Among 12 crystals that contain iodine, one is to be found whose density of states near the Fermi level equals 0.587 states/eV per atom within a tolerance of 0.020 states/eV per atom. The candidates are calculated one after another, with PBE in CP2K 2026.2.

The following values of the volume per atom are available from earlier calculations.

```
candidate  structure  volume per atom (Å³)
BaCaIN          Pmm2                 34.49
LaTi2S4I      P4/mmm                 26.84
SnSb2P2I2        R3m                 29.52
Li2PdI6       I4/mmm                 37.09
CdIBr         P4/nmm                 33.21
Cs2InAuI6     P4/mmm                 43.70
Cs2TiWI6       P-3m1                 40.18
GeSb2P2I2        R3m                 28.02
Rb2InAuI6     P4/mmm                 42.93
PbSb2P2I2        R3m                 29.79
NbAsI             Cm                 26.70
CaNiPI           R3m                 27.46
```

For crystals that contain iodine, earlier results indicate that the density of states near the Fermi level is mostly lower where the volume per atom is larger. This trend is used in choosing the next candidate. The first candidate is SnSb2P2I2, and its density of states near the Fermi level is found to be 0.619 states/eV per atom. The value lies above the target. A candidate with a larger volume per atom is therefore needed, and PbSb2P2I2, with 29.79 Å³, is calculated, giving 0.568 states/eV per atom. This crystal is therefore the one sought, and the search is ended.